### Maximum zone-centre phonon frequency without LO shift across crystals that contain niobium: a screening study

This search covers 14 crystals that contain niobium, and the aim is a maximum zone-centre phonon frequency without LO shift of 602 cm⁻¹ within 20 cm⁻¹. Candidates are calculated one by one with PET-MAD-S 1.6 in UPET.

Earlier calculations give the bulk modulus of each candidate, as listed below.

| candidate | structure | bulk modulus (GPa) |
|---|---|---|
| HfNb2VN4 | P-6m2 | 260.05 |
| TaNbN2 | P3m1 | 238.08 |
| NbAl2Ir | P4/mmm | 182.08 |
| NbW2Mo2 | Fmmm | 185.69 |
| Nb2Mo3N5 | P-6m2 | 254.94 |
| NbVSi2 | Pmmm | 154.93 |
| TaNbC2 | Cm | 233.25 |
| Ti2NbSi2Ge | P2/m | 125.80 |
| HfNbMo2N4 | P2/m | 277.52 |
| TaNbN | P4/nmm | 244.06 |
| NbPtRh2 | P4/mmm | 243.89 |
| TiNb3 | P4/mmm | 115.45 |
| HfNbW4C6 | P3m1 | 289.30 |
| Ti4NbN5 | R-3m | 257.47 |

For crystals that contain niobium, earlier results point to a link: a higher bulk modulus usually comes with a higher maximum zone-centre phonon frequency without LO shift. The search uses this as a guide.

The first candidate is Nb2Mo3N5, with a maximum zone-centre phonon frequency without LO shift of 716 cm⁻¹. With the result too high, TaNbC2 is chosen for its lower bulk modulus of 233.25 GPa. It yields 612 cm⁻¹. Thus the crystal being looked for is found after two runs.